Single layers and their work functions: finding a match

We have 13 single layers and want one whose work function is 5.74 eV, plus or minus 0.06 eV. One candidate at a time, we calculate it with PBE in SIESTA. Earlier calculations give us the mean nearest-neighbour distance for each candidate. They are collected here:

| candidate | mean nearest-neighbour distance (Å) |
|---|---|
| TaSn2SeS5 | 2.51 |
| RuBr3 | 2.53 |
| Nb2Se3S | 2.55 |
| ZrTiTe2Se2 | 2.70 |
| HfTe2 | 2.91 |
| GaSb | 2.81 |
| NbWS4 | 2.44 |
| FeRhO4 | 1.91 |
| GeSn2Te2Se4 | 2.76 |
| Cr3CoS4Br4 | 2.38 |
| CuI2 | 2.81 |
| YCBr | 2.19 |
| ReWTe4 | 2.74 |

For single layers, the mean nearest-neighbour distance and the work function have mostly moved in opposite directions in earlier results: a larger mean nearest-neighbour distance, a smaller work function. That tells us where to look next. Let's begin with Nb2Se3S. Its work function is 5.64 eV. Too low. We go to a smaller mean nearest-neighbour distance and take TaSn2SeS5, whose mean nearest-neighbour distance is 2.51 Å. That gives 5.76 eV. That is within the tolerance, so this crystal is the one we were looking for, found after two runs.